**Screening crystals that contain lead for a chosen minimum direct gap**

We have 15 crystals that contain lead, and we want the one whose minimum direct gap comes to 5.948 eV, give or take 0.200 eV. Each candidate gets its own r2SCAN calculation in the unnamed code.

Here is the formation energy for each candidate, known from earlier calculations:

| candidate | formation energy (eV/atom) |
|---|---|
| CsPbBr3 (Pnma) | -1.6154 |
| CaZr2PbO6 (P4/mmm) | -3.0325 |
| HgPbTe2 (R3m) | -0.2170 |
| Pb2SeS (P4mm) | -0.6760 |
| LaAgPbTeO6 (F-43m) | -1.5273 |
| MgPb3Te2Se2 (R3m) | -0.7138 |
| LiRePb2O6 (Fm-3m) | -1.6452 |
| Ca3PbF8 (Pm-3m) | -3.8046 |
| BaZr2PbO6 (Cm) | -3.1473 |
| Pb2TeSe (P3m1) | -0.4430 |
| SnPb6S7 (R-3m) | -0.6503 |
| SnPb3O6 (R-3) | -1.3037 |
| HfSnPb2O6 (Pmm2) | -2.1637 |
| MgSn2Pb3Te6 (C2/m) | -0.4940 |
| SrTi2PbO6 (Amm2) | -2.9968 |

For crystals that contain lead, earlier results suggest that a higher formation energy mostly goes with a smaller minimum direct gap. That tells us which candidate to try. The first candidate is SnPb6S7, which gives 0.482 eV. As the result falls short of the target, Ca3PbF8, with a lower formation energy of -3.8046 eV/atom, is calculated next and gives 6.088 eV. This result is close enough to 5.948 eV, which makes it the crystal we were after.